The lattice parameter b of ZrHfSe2O2 (Pmm2) was to be brought to 3.84 Å, within 0.01 Å, by choosing the pressure. Each run used PBEsol in VASP. Runs were possible only at 0, 2.5, 5 and 10 GPa.

Run 1 was made at 0 GPa and gave 3.94 Å.

The value so far was too high. Since pressure usually shortens the lattice parameters, the next run used 2.5 GPa, which gave 3.92 Å.

A straight line through the two latest runs gave about 12.5 GPa for the target, so the next run was at 10 GPa, the closest available. It gave 3.84 Å.

This was within the tolerance, and the search for 3.84 Å ended after three runs.